Calculations with PBE in VASP 6.6.1 are used to determine the biaxial strain in the (0001) plane at which the band gap of GaAlN2 (P3m1) comes to 2.562 eV, within a tolerance of 0.009 eV. A run is possible at each of -2, -1, 0, +1 and +2 %, and these are the only settings we can use.

The search opens with a run at -2 %, and the result is 2.614 eV. The first run already used a setting at one end of the available range, and its value came out too high. Only settings on one side of it are therefore left to try, so the search moves on to -1 %, which gives 2.593 eV.

That step was in the right direction but too small, and a run further along at +1 % yields 2.504 eV. From the last two points, a straight line hits the target at about -0.3 %. Running at 0 %, as close as the settings allow, yields 2.556 eV. Since this is within the tolerance, no further runs are needed, and the search ends after four runs.